Search over share of Ge replaced by C for the target mean nearest-neighbour distance of SiGe (Pm)

At which share of Ge replaced by C does the mean nearest-neighbour distance of SiGe (Pm) reach 2.437 Å, within 0.030 Å? We answer this with GFN1-xTB calculations in tblite. We can run calculations only at 0, 33.3, 83.3 and 100 %.

At 33.3 %, the first calculation yields 2.182 Å.

This is too low, and one run does not show which way to move, so the second run goes to 83.3 %. It gives 1.917 Å.

We turn back and run at 0 %, on the other side, which gives 2.448 Å.

That is within the tolerance, which ends the search after three runs.